## SiGeSn2O8 (P2/m): biaxial strain in the (001) plane needed for a given minimum direct gap

Target: a minimum direct gap of 1.36 eV (within 0.02 eV) for SiGeSn2O8 (P2/m). The biaxial strain in the (001) plane is varied and each setting is calculated with PBE in GPAW. All crystal structures are those relaxed with PBEsol before the present runs. The entries for this crystal cover 0, +1.5, +3 and +4.5 % and no other settings.

Starting at 0 %, the run gives 1.51 eV.

A value above the target at the end of the range leaves only one direction open. The run with +1.5 % comes next and gives 1.36 eV.

The result meets the target of 1.36 eV within the tolerance. The search is complete.